At which biaxial strain in the (001) plane does CaCdO2 (P4/mmm) reach a band gap of 1.40 eV, within 0.01 eV? This is determined by calculations with HSE06@PBE in GPAW 26.7.0. Input structures: relaxed with PBE. Calculations are available only at 0, +1.2, +2.4 and +3.6 %.

A first calculation at 0 % gives 1.66 eV.

The search started at an end of the setting range. That run gave a value above the target, so the remaining candidates all lie on one side of it. +2.4 % is next and gives 1.47 eV.

From the last two points, a straight line predicts the target at about +3.3 %. Running at +3.6 %, the nearest available value, gives 1.41 eV.

This value meets the target within the tolerance, and the search is finished after three runs.